### Finding a crystal with a set Debye temperature among crystals of space group I-4m2

To find which of 11 crystals of space group I-4m2 reaches a Debye temperature of 151 K within 10 K, we ran PET-OMAD-S calculations in UPET, one candidate at a time.

The table below lists the mean nearest-neighbour distance of each candidate, taken from earlier calculations.

\begin{tabular}{lr}
\hline
candidate & mean nearest-neighbour distance (Å) \\
\hline
Al2In3P5 & 2.459 \\
Mg2ZnTe3 & 2.716 \\
Cd2HgTe2Se & 2.735 \\
GaIn2As3 & 2.555 \\
La3Ge2N3O4 & 2.105 \\
InB2P3 & 2.084 \\
AlGa4Sb5 & 2.648 \\
Al2InAsN2 & 2.074 \\
LuScP2O8 & 1.659 \\
Ge5C & 2.259 \\
Mg2Zn2CdSe5 & 2.506 \\
\hline
\end{tabular}

Earlier results for crystals of space group I-4m2 showed that those with a larger mean nearest-neighbour distance mostly have a lower Debye temperature. This guided the choice of candidates.

We started with La3Ge2N3O4, which gave 539 K.

The value was above the target. We moved to a larger mean nearest-neighbour distance and took Cd2HgTe2Se (2.735 Å), which gave 145 K.

That matched the target of 151 K, and no further crystals were checked.